Calculations with VASP at the r2SCAN level are employed to determine the strain along [001] under uniaxial stress at which the volume per atom of ZrTi3Si4Ge4 (C2) equals 15.519 Å³ within 0.008 Å³. It should be kept in mind that the available settings are limited to -1, -0.5, 0, +0.5 and +1 %.

At 0 %, the initial calculation yields 15.562 Å³. The result so far was too high, and since stretching a crystal usually gives it more volume, the next run used -1 %, which gave 15.485 Å³. Linear estimation from the two most recent results places the target near -0.56 %. The closest setting on offer is -0.5 %, where the result is 15.522 Å³. This value is within the tolerance of the target, so no further runs were needed, and the search was complete after three runs.

Taken together, these calculations are summarized below in the order in which they were made.

<table>
<tr><th>strain (%)</th><th>volume per atom (Å³)</th></tr>
<tr><td>0</td><td>15.562</td></tr>
<tr><td>-1</td><td>15.485</td></tr>
<tr><td>-0.5</td><td>15.522</td></tr>
</table>